**Finding the strain along [0001] under uniaxial stress at which GaInSb2 (R3m) reaches a target volume per atom**

For GaInSb2 (R3m), which strain along [0001] under uniaxial stress brings the volume per atom to 33.548 Å³? We accept a result within 0.030 Å³. Calculations are done with SevenNet-0, using SevenNet. Only -2.4, -1.2, 0, +1.2 and +2.4 % can be used as settings.

At 0 %, the first run gives 33.274 Å³.

So far the value is too low. Physics helps here: stretching a crystal usually gives it more volume. The next run therefore uses +1.2 % and gives 33.407 Å³.

From the last two runs, a linear estimate gives about +2.5 %. The closest setting we can use is +2.4 %. This gives 33.533 Å³.

The result lies within the tolerance, so the search is over.

Below are all the runs from above. They appear in the order in which they were made.

```
strain (%)  volume per atom (Å³)
0                         33.274
1.2                       33.407
2.4                       33.533
```